To identify which of 9 crystals that contain germanium has a density of 4.7 g/cm³ within 0.2 g/cm³, we calculate the candidates one at a time with PBE in the unnamed plane-wave code.

The following table gives the mean atomic mass of each candidate, available before the search.

| candidate | mean atomic mass (u) |
|---|---|
| SiGe (Pmma) | 50.4 |
| Pd3GePb2 (R-3m) | 134.4 |
| YNbSiGeS8 (I-4m2) | 44.9 |
| Ge5C3 (P-43m) | 49.9 |
| Si7Ge (Pm) | 33.7 |
| Si2GeSn2C3 (Cm) | 50.3 |
| Ru4Si3Ge (P2_1) | 70.1 |
| Hf3Ge3N8 (R-3m) | 61.8 |
| SiGe4Sn3 (P3m1) | 84.3 |

Among crystals that contain germanium, a higher mean atomic mass mostly goes with a higher density in earlier results. We use this trend to choose the next candidate.

Starting with YNbSiGeS8, we find a density of 3.3 g/cm³. To bring the value up, we select Hf3Ge3N8, whose mean atomic mass of 61.8 u is higher, and obtain 8.5 g/cm³. A linear estimate from the last two points suggests a mean atomic mass near 49.5 u. The closest remaining candidate is Ge5C3, at 49.9 u, giving 5.6 g/cm³. Search terminated without result. From the results so far and the search rule, the sought crystal should have a mean atomic mass between 44.9 u and 49.9 u. None of the untried candidates falls in this interval. Closest value obtained: 5.6 g/cm³, for Ge5C3.